Sought: a crystal among 10 films that contain sulfur whose electron affinity is 3.44 eV, within 0.05 eV. The electron affinity is obtained with r2SCAN in the unnamed plane-wave code, for one candidate at a time. Relaxation of the crystal structures had been carried out with PBE in advance. Listed below, for each candidate, is the band gap as obtained in earlier calculations.

| candidate | crystal structure | film | band gap (eV) |
|---|---|---|---|
| PdSeS(100) | Pca2_1 | 8.8 Å | 0.8 |
| Zn4Te2SeS(010) | Cm | 10.4 Å | 2.2 |
| Pb6Te2SeS3(100) | C2/m | 19.8 Å | 0.8 |
| MgZn3Se2S2(11-20) | P3m1 | 8.0 Å | 2.8 |
| RbLuSO(11-20) | R3m | 7.4 Å | 2.9 |
| TaAgS3(110) | Cmcm | 13.2 Å | 0.2 |
| Mg2Zn3SnSe3S3(10-10) | P31m | 6.0 Å | 1.6 |
| CdHgS2(11-20) | P3m1 | 6.3 Å | 1.9 |
| ZnCd3Se2S2(010) | Cm | 10.4 Å | 1.9 |
| Pb4SeS3(11-20) | R-3m | 10.7 Å | 0.4 |

A trend known from earlier results for films that contain sulfur was used: a larger band gap mostly goes with a smaller electron affinity. First, Mg2Zn3SnSe3S3(10-10) is calculated, giving an electron affinity of 3.52 eV. The last value lies above the target. Moving to a larger band gap, CdHgS2(11-20) (1.9 eV) is calculated, and 4.24 eV is obtained. The result for CdHgS2(11-20) does not follow the rule of thumb and lies further from the target. Other factors besides the band gap evidently play a part. The search continues. Since the value is too high, a candidate with a larger band gap is chosen. RbLuSO(11-20) (2.9 eV) gives 1.52 eV. A straight line through the last two results puts the target at a band gap of about 2.2 eV. Of the remaining candidates, Zn4Te2SeS(010) comes closest with 2.2 eV, and it gives 3.52 eV. With the result too high, MgZn3Se2S2(11-20) is taken next, as its band gap of 2.8 eV is larger. It gives 3.42 eV. The target 3.44 eV is thereby met, so this crystal was taken as the one looked for.